Screening crystals of space group Pmmm for a target maximum zone-centre phonon frequency without LO shift

Here the question is which of 13 crystals of space group Pmmm reaches a maximum zone-centre phonon frequency without LO shift of 870 cm⁻¹, give or take 20 cm⁻¹. The maximum zone-centre phonon frequency without LO shift is computed for one candidate at a time, with MACE-MPA-0 in MACE.

We already have the mean atomic mass for each crystal, as follows.

| candidate | mean atomic mass (u) |
|---|---|
| FeNiPdIr | 103.3 |
| ZrGeO4 | 38.0 |
| CsNaCd8P6 | 77.6 |
| SiGe2SnO8 | 35.0 |
| VAlB4 | 20.2 |
| MnFeNiCu | 58.3 |
| Co2PdRuSi8 | 45.8 |
| TaNb3O8 | 49.0 |
| Fe3Ni5Pt3Ir | 103.2 |
| Cd2Co3Ni3C2 | 60.2 |
| TiTaSiGe | 82.4 |
| Li7InO4 | 18.9 |
| SrHfTiPbO6 | 61.7 |

Earlier results for crystals of space group Pmmm show that those with a higher mean atomic mass mostly have a lower maximum zone-centre phonon frequency without LO shift, and we use this to guide the choice.

1. The search begins with TiTaSiGe, for which the maximum zone-centre phonon frequency without LO shift is 354 cm⁻¹.
2. The value is too low. VAlB4, whose mean atomic mass is lower at 20.2 u, comes next and gives 862 cm⁻¹.

This crystal therefore meets the target of 870 cm⁻¹, and the search is complete.